Among 9 crystals of space group P3m1, one with a maximum zone-centre phonon frequency without LO shift of 320.58 cm⁻¹ within 20.00 cm⁻¹ is searched for. Each candidate is calculated in turn with PET-OMat-S using UPET 0.3.1. The bulk modulus of each candidate is known from earlier calculations and is listed below.

```
candidate	bulk modulus (GPa)
Hf3W3CN5	293.0
AlIn2AsP2	60.4
VSi3C4	199.9
Al3GaIn2Sb6	43.5
In2BSb2As	48.2
Li2ZnSi3	66.3
Zn2Hg2SeS3	53.6
Sr2SbCl	22.8
TaMo2CN2	337.2
```

The choice is guided by a trend seen in earlier results for crystals of space group P3m1: the bulk modulus and the maximum zone-centre phonon frequency without LO shift mostly rise together.

First, In2BSb2As is calculated. Its maximum zone-centre phonon frequency without LO shift is 558.12 cm⁻¹. The result is too high. Sr2SbCl, whose bulk modulus is lower at 22.8 GPa, follows and gives 168.50 cm⁻¹. A linear estimate from the last two results places the target near a bulk modulus of 32.7 GPa. The closest remaining candidate, Al3GaIn2Sb6 at 43.5 GPa, yields 306.26 cm⁻¹. With 306.26 cm⁻¹, Al3GaIn2Sb6 meets the target of 320.58 cm⁻¹. In all, three runs were made.